The aim is to find the biaxial strain in the (100) plane at which the density of SiGe9 (Imm2) equals 4.897 g/cm³ to within 0.004 g/cm³. I use SevenNet-l3i5 calculations carried out with SevenNet 0.13.0. I could only run calculations at -1.5, -1, -0.5 and 0 %, so the answer is restricted to these settings.

At 0 %, the first calculation yields 4.843 g/cm³.

At this point my result was too low. It is known that stretching a crystal usually lowers its density, so the next setting I chose was -1 %, and it yielded 4.899 g/cm³.

This is close enough to 4.897 g/cm³ to meet the tolerance, and I stopped there.

An interpolation between the runs places exactly 4.897 g/cm³ near -0.964 %.